# Finding the biaxial strain in the (001) plane that brings V5SiB2 (I4/mcm) to a chosen strain normal to the plane

We look for the biaxial strain in the (001) plane that brings the strain normal to the plane of V5SiB2 (I4/mcm) to 0.50 %, within 0.10 %, using r2SCAN calculations in VASP. We can compute the crystal only at -2, -1, +1 and +2 %.

The first run, at +1 %, gives −0.54 %. The value so far is too low. Since a crystal that is stretched in a plane usually gets thinner across it, the next run moves to −2 %, which gives 1.17 %. Drawing a straight line through the two latest points puts the target near −0.8 %. At −1 %, the nearest setting we can use, the value is 0.56 %. The value falls inside the tolerance around the target, which ends the search after three runs.